Search over biaxial strain in the (111) plane for a prescribed band gap in CdTe (zinc blende)

The aim is to find the biaxial strain in the (111) plane at which the band gap of CdTe (zinc blende) equals 0.61 eV to within 0.01 eV. Calculations were performed with PBEsol in GPAW 26.7.0. Within this data set, the setting takes the values 0, +0.75, +1.5 and +2.25 % only.

At 0 %, the first calculation yields 0.68 eV.

A value that is too high at the very end of the range leaves only the settings on one side to be tried, and the search accordingly moved to +0.75 %, where the result was 0.60 eV. This meets the target within the tolerance, so the search terminates.